**Finding the biaxial strain in the (001) plane at which Ba2ZrTiO6 (P4/mmm) reaches a target band gap**

The target for Ba2ZrTiO6 (P4/mmm) is a band gap of 2.15 eV, within 0.01 eV. The setting to find is the biaxial strain in the (001) plane, and PBE calculations in VASP are used for it. Calculations can be done at -0.75, 0, +0.75 and +1.5 % and at no other setting.

A first run at 0 % comes out at 2.23 eV. That is too high. One run alone does not tell which way to go, so the next is at −0.75 %. It gives 2.26 eV. A straight line through the last two runs reaches the target at about +2.00 %. The nearest available setting is +1.5 %, which gives 2.15 eV. That matches 2.15 eV within the tolerance, so no more runs are needed.